## Search among films that contain indium for a set electron affinity

Target: an electron affinity of 4.237 eV, within 0.060 eV, for one of 14 films that contain indium. Calculations are done one at a time with PBEsol in Quantum ESPRESSO. Each candidate already has a calculated band gap. These are:

| candidate | crystal structure | film | band gap (eV) |
|---|---|---|---|
| In2SbP(11-20) | P3m1 | 4.4 Å | 1.58 |
| AlIn3N4(11-20) | P3m1 | 5.1 Å | 0.46 |
| AlGa2In2P5(010) | Cm | 4.0 Å | 1.85 |
| Sc4InN5(010) | Immm | 9.0 Å | 0.69 |
| Ga2InBiSb2(11-20) | P3m1 | 8.9 Å | 0.43 |
| AlIn3P4(11-20) | P3m1 | 8.1 Å | 1.72 |
| InAgSe2(11-20) | P3m1 | 4.3 Å | 1.74 |
| Ga2InSbP2(100) | I-4m2 | 4.1 Å | 0.78 |
| Ti2InN3(10-10) | P-3m1 | 5.3 Å | 0.87 |
| Al2Ga2In2Sb3As3(100) | – | 8 Å, Sb at the surface | 0.31 |
| ScAl2InN4(110) | Imma | 6.5 Å | 1.27 |
| InAs(10-10) | wurtzite | 14.9 Å | 0.39 |
| Ga2In2SbAs3(010) | Cm | 6.3 Å | 0.18 |
| AlIn2P3(010) | Imm2 | 18.2 Å | 1.17 |

Earlier results for films that contain indium show that those with a larger band gap mostly have a smaller electron affinity. This guides the choice.

1. For Ga2In2SbAs3(010), taken first, the electron affinity is 4.701 eV.
2. To bring the value down, Sc4InN5(010) is chosen (band gap 0.69 eV, larger). Result: 3.260 eV.
3. A straight line through the last two results puts the target at a band gap of about 0.34 eV. Nearest among those left is Al2Ga2In2Sb3As3(100) (0.31 eV), which gives 4.040 eV.

After three runs, still no crystal found. Target: 4.237 eV. Going by the results and the search rule, the band gap of the wanted crystal should lie between 0.18 eV and 0.31 eV. None of the remaining candidates lies there. The nearest result was that of Al2Ga2In2Sb3As3(100), 4.040 eV.